Which of 13 sheets that contain hafnium has an ionisation energy of 5.9 eV, within 0.1 eV? The ionisation energy was calculated with PBE+D3(BJ) in VASP, one candidate at a time. The mean nearest-neighbour distance of each candidate is known from earlier calculations and listed below.

| candidate | form | mean nearest-neighbour distance (Å) |
|---|---|---|
| Hf2TiSnS8 | 2 layers | 2.49 |
| Hf3Te2SeS3 | single layer | 2.63 |
| HfO2 | 2 layers | 2.10 |
| HfTeS | single layer | 2.66 |
| Hf4TiS10 | 2 layers | 2.50 |
| ZrHfSe4 | single layer | 2.67 |
| LiHf2CuSe5 | 2 layers | 2.56 |
| Hf3Se2S4 | single layer | 2.56 |
| Hf2Se3S | single layer | 2.62 |
| ZrHf2Se4S2 | 2 layers | 2.60 |
| HfCdCl6 | single layer | 2.49 |
| ZrHf2Se6 | single layer | 2.67 |
| Hf4TiSe10 | single layer | 2.63 |

Earlier data on sheets that contain hafnium point the way here. Those with a larger mean nearest-neighbour distance mostly show a lower ionisation energy. A first calculation for HfO2 yields an ionisation energy of 7.9 eV. Too high, so we looked for a larger mean nearest-neighbour distance. The choice is HfCdCl6, whose mean nearest-neighbour distance is 2.49 Å, and the result is 8.0 eV. Contrary to the rule of thumb, HfCdCl6 took the value further from the target. The mean nearest-neighbour distance is evidently not the only factor, so the search carries on. Since the value is too high, the next candidate should have a larger mean nearest-neighbour distance. That is ZrHfSe4, at 2.67 Å, and it yields 5.5 eV. Too low, so we looked for a smaller mean nearest-neighbour distance. The choice is ZrHf2Se4S2, whose mean nearest-neighbour distance is 2.60 Å, and the result is 5.6 eV. That is too low, so a crystal with a smaller mean nearest-neighbour distance comes next: Hf3Se2S4, with a mean nearest-neighbour distance of 2.56 Å. It gives 5.8 eV. This crystal meets the target of 5.9 eV and is the one we wanted. The search took five runs.